The question here is which biaxial strain in the (10-10) plane brings the mean nearest-neighbour distance of ScZrInC (P-6m2) to 2.492 Å within 0.003 Å, and we address it with r2SCAN in VASP 6.6.1. Only the settings -3, -2, -1 and 0 % were available for the calculations, and any answer must be drawn from them.

At 0 %, the initial run gives 2.519 Å.

The value so far was too high. Because stretching a crystal usually moves its atoms apart, the next run used -1 %, which gave 2.502 Å.

The straight line through the two latest points crosses the target at about -1.6 %, and the nearest available setting, -2 %, yields 2.486 Å.

The target of 2.492 Å falls between the results for -2 % and -1 %, and since no setting lies between these two, the search stops here without success. Of the pair, -2 % comes closest, at 2.486 Å. A linear estimate between the two gives about -1.6 %.